Matching a desired substitution energy within a set of mercury-doped crystals

The task is to find, among 11 mercury-doped crystals, a crystal whose substitution energy is 2.1 eV, allowing a deviation of 0.2 eV. We calculate the candidates one after another with PBEsol in VASP.

Before we begin, it is helpful to see the change in volume per atom of each candidate. The values in the table come from earlier calculations.

```
candidate   crystal structure                      defect  change in volume (%)
Al5Rh4Ir                 P4/m  Hg-doped, cell of 30 atoms                 1.914
Ga4In2AsP5                 Cm  Hg-doped, cell of 24 atoms                -0.679
Al2GaN3                  P3m1  Hg-doped, cell of 48 atoms                 2.116
SrAg4BiSb                 R3m  Hg-doped, cell of 28 atoms                 0.644
In3TlN4                  P3m1  Hg-doped, cell of 32 atoms                 0.604
MgZnCd4S6                P3m1  Hg-doped, cell of 48 atoms                 0.117
Al3GaO6                    R3  Hg-doped, cell of 40 atoms                 2.743
AlGaInP3                 P3m1  Hg-doped, cell of 36 atoms                 0.858
Mg2Cd3Te5                 R3m  Hg-doped, cell of 30 atoms                 0.068
AlGaIn2O6                  R3  Hg-doped, cell of 40 atoms                 3.722
Al5Co2               P6_3/mmc  Hg-doped, cell of 28 atoms                 2.422
```

To choose among the candidates, we can draw on earlier results for mercury-doped crystals. In these, crystals with a larger change in volume per atom mostly have a higher substitution energy.

To begin with, we calculate Hg-doped Al5Rh4Ir and find a substitution energy of 2.8 eV.

This is too high, so we next choose a crystal with a smaller change in volume per atom: Hg-doped AlGaInP3, whose change in volume per atom is 0.858 %. It gives 2.0 eV.

This is the crystal we were looking for, and the search ends here after two runs.